Our aim is to tune the strain along [010] under uniaxial stress until the volume per atom of WMoSi2O8 (Immm) equals 9.965 Å³ within 0.010 Å³, with every step computed using SevenNet-0 in SevenNet. A run is possible at each of 0, +1.2, +2.4 and +3.6 %, and these are the only settings we can use.

We begin at 0 %, where the calculation yields 9.874 Å³. The result up to this point is too low. It is known that stretching a crystal usually gives it more volume, so the setting has to be shifted accordingly, and with +1.2 % the calculation gives 9.958 Å³. This meets the target of 9.965 Å³ within the tolerance, and so the search is finished.